YScO3 (P6_3/mmc): the biaxial strain in the (10-10) plane required for a given density

For YScO3 (P6_3/mmc), the biaxial strain in the (10-10) plane was sought at which the density equals 4.29 g/cm³, within 0.01 g/cm³. The answer was obtained from PBE calculations in Quantum ESPRESSO 7.5. Only -1.2, 0, +1.2 and +2.4 % are available as settings for these runs.

A first run was made at 0 % and gave 4.41 g/cm³. The run so far gave a value that is too high, and stretching a crystal usually lowers its density. This points towards +1.2 %, which was run next and gave 4.36 g/cm³.

A straight line through the last two runs reaches the target at about +2.9 %. The nearest available setting, +2.4 %, was run next and gave 4.30 g/cm³. The target of 4.29 g/cm³ is met within the tolerance, so no further runs were needed.